We want the share of Mo replaced by Nb at which Mo (bcc) has a mean nearest-neighbour distance of 2.764 Å. A tolerance of 0.006 Å is allowed. The runs use PBEsol in VASP. The available settings are 0, 25, 50, 75 and 100 %. No other values can be run.

The first run is at 25 %. It gives 2.738 Å. This is too low. One run does not show which way to go. So a second run is made at 50 %. It gives 2.766 Å. The tolerance is met, and no further run is needed. For exactly 2.764 Å, interpolation gives a setting of about 48.2 %.